At what biaxial strain in the (110) plane does Cu2ZnSnSe4 (I-42m) reach a density of 5.62 g/cm³, within 0.01 g/cm³? I worked it out with PBEsol calculations in the unnamed plane-wave code. Keep in mind that I can only compute at -2, -1, 0, +1 and +2 %.

I started at -2 % and got 5.88 g/cm³. The current value is too high. I went to 0 % because stretching a crystal usually lowers its density, and that run returned 5.75 g/cm³. Fitting a straight line to the last two points puts the target near +2.0 %, so I ran the closest available setting, +2 %, and got 5.62 g/cm³. That meets the target within the tolerance, after three runs.